Which of the crystals of space group Cm that contain arsenic has the wanted maximum zone-centre phonon frequency without LO shift

Target: a maximum zone-centre phonon frequency without LO shift of 230.88 cm⁻¹, within 10.00 cm⁻¹. The candidates are 12 crystals of space group Cm that contain arsenic. We run PET-OMAD-S calculations in UPET 0.3.1, one crystal after another.

We already have volumes per atom for all candidates from earlier calculations. They are listed below.

```
candidate   volume per atom (Å³)
Ga6AsP5                     20.5
Al6Sb2As3P                  24.3
Al5AsP4                     20.9
Al2InAsP2                   22.7
Nb2As3P                     17.3
Sc2AsN                      18.9
Ga2InBi2As                  30.2
Al6AsP5                     20.8
AlIn2SbAs2                  28.2
AlIn4As5                    27.1
InB2Bi2As                   22.0
Ga4SbAs2P                   23.4
```

Earlier results for crystals of space group Cm that contain arsenic show a trend. Those with a larger volume per atom mostly have a lower maximum zone-centre phonon frequency without LO shift. We use this to guide the choice.

The search begins with Al2InAsP2, which gives 431.48 cm⁻¹. The result is above the target. The next candidate should have a larger volume per atom. We take Ga2InBi2As, whose volume per atom is 30.2 Å³, and get 229.59 cm⁻¹. The result is close enough to the target. So this crystal is the one we wanted.